Which of 11 crystals that contain hafnium has a band gap of 2.9 eV, within 0.1 eV? We calculate the band gap one candidate at a time with r2SCAN in VASP 6.6.1. A relaxation with PBEsol provides the crystal structures for these calculations.

Below, each candidate comes with its known mean atomic mass.

| candidate | mean atomic mass (u) |
|---|---|
| ZrHfGe2O8 (I-4) | 45.2 |
| Zr5HfN6 (C2/m) | 59.9 |
| HfMnSi2 (Pmn2_1) | 72.4 |
| ZrHfSi2Ge2 (C2) | 78.5 |
| Zr2HfTiSi8 (Amm2) | 52.8 |
| HfTiO4 (R-3m) | 48.4 |
| HfCoB (P-62m) | 82.7 |
| ZrHfS4 (P4/mmm) | 66.3 |
| HfSi5Ge6 (P3m1) | 62.9 |
| ZrHf2TiO8 (Amm2) | 52.0 |
| Sr3HfTiO7 (I4mm) | 50.1 |

We choose candidates using a trend from earlier results for crystals that contain hafnium: where the mean atomic mass is higher, the band gap is mostly smaller. Our first calculation, for Zr2HfTiSi8, yields 0.0 eV. Since the value is too low, we try ZrHfGe2O8, which has a lower mean atomic mass (45.2 u). It gives 4.7 eV. From the last two points, a straight line gave about 48.1 u for the mean atomic mass at the target. HfTiO4, with 48.4 u, was nearest among those left and gave 1.9 eV. We close the search with three runs done and no hit. The wanted crystal should have a mean atomic mass between 45.2 u and 48.4 u, according to the results and the search rule, but the list of untried candidates holds none in that range. The closest value belongs to HfTiO4, at 1.9 eV.